For In3Ag2Au3Pd4 (P-3m1), the density depends on pressure. The aim is a value of 12.98 g/cm³, within 0.05 g/cm³. The calculations are done with PBEsol in VASP 6.6.1. The settings at which a calculation may be performed are restricted to 0, 3, 6, 9 and 12 GPa.

The first run is at 9 GPa. It gives 13.69 g/cm³.

So far the result was too high. It is known that pressure raises the density. That pointed to 3 GPa as the next setting. The run gave 13.24 g/cm³.

A straight line through the last two runs reaches the target at about -0.5 GPa. The nearest available setting is 0 GPa. It gives 12.98 g/cm³.

The target is 12.98 g/cm³, and this is within the tolerance. We stop here.